### Screening films that contain arsenic by electron affinity

Goal: an electron affinity of 4.11 eV, within 0.08 eV, among 12 films that contain arsenic. Candidates are calculated singly with PBEsol in SIESTA. The geometries are those obtained by relaxing each crystal with r2SCAN. From earlier calculations, the candidates have the following band gaps:

```
candidate	crystal structure	film	band gap (eV)
AlGaAsP(010)	Cm	11.8 Å	1.028
AlGaInAs3(11-20)	P3m1	6.2 Å	0.440
BaHfAs2(11-20)	R-3m	4.0 Å	0.955
In3AsP2(11-20)	P3m1	6.3 Å	0.611
KAsF6(11-20)	R-3	11.1 Å	5.294
Cs4CdAsP(11-20)	R3m	15.5 Å	0.495
AlAs(110)	zinc blende	8.0 Å	1.167
TaAsO(010)	P2_1/c	5.6 Å	0.182
Tl3AsSe3(11-20)	R3m	4.9 Å	1.840
Al4Sb3As(11-20)	R3m	4.3 Å	1.635
In3AsPN(11-20)	P3m1	7.9 Å	0.658
AlGa2As3(010)	Cmc2_1	10.4 Å	1.265
```

Guide for the search: in earlier results for films that contain arsenic, a larger band gap mostly came with a smaller electron affinity.

The calculation for AlGaInAs3(11-20), the first candidate, gives 4.70 eV.

This is too high, so the next candidate has a larger band gap: AlAs(110), at 1.167 eV. It gives 4.16 eV.

This crystal is the one sought, and the search ends.